Aim: to find the biaxial strain in the (110) plane at which the density of Cu2ZnSnSe4 (I-42m) reaches 5.590 g/cm³, within 0.007 g/cm³. Method: MACE-MPA-0 calculations in MACE. The available settings are limited to -2.4, -1.6, -0.8 and 0 %, and each run uses one of these.

The first run is made at -0.8 % and gives 5.491 g/cm³. The current result is too low. It is known that stretching a crystal usually lowers its density, so the search moves to -1.6 %, where the value is 5.540 g/cm³. Estimate (straight line through the last two runs): about -2.42 %. Next run at -2.4 %, nearest available. Result: 5.588 g/cm³. That lies within the tolerance, and no further runs are needed.